To identify which of 11 crystals of space group P3m1 had a maximum zone-centre phonon frequency without LO shift of 385.96 cm⁻¹ within 20.00 cm⁻¹, the candidates were calculated individually with PET-OMAD-S in UPET.

The candidates are listed below together with their mean atomic mass, which was known in advance.

| candidate | mean atomic mass (u) |
|---|---|
| MgZn2SeS2 | 49.7 |
| Ga6AsPN4 | 48.4 |
| TiTaSi | 85.6 |
| MgPbAs2 | 95.3 |
| BaAlSiH | 48.4 |
| Hf2TiCN2 | 74.1 |
| SiGe2Sn | 73.0 |
| Ga2PN | 46.1 |
| AuPdSiSb | 113.3 |
| TaSi5Ge3C3 | 47.9 |
| Ti2VCN2 | 31.1 |

The choice of candidates was guided by earlier results for crystals of space group P3m1, in which the maximum zone-centre phonon frequency without LO shift was mostly lower where the mean atomic mass was higher.

The search began with Ga6AsPN4, which gave a maximum zone-centre phonon frequency without LO shift of 652.05 cm⁻¹.

Being too high, the result led to the choice of SiGe2Sn, a crystal with a higher mean atomic mass of 73.0 u, which yielded 350.94 cm⁻¹.

The value lay below the target, so the search moved to a lower mean atomic mass. For MgZn2SeS2, with 49.7 u, the calculation gave 372.61 cm⁻¹.

This crystal satisfied the requirement of 385.96 cm⁻¹, and the search closed after three runs.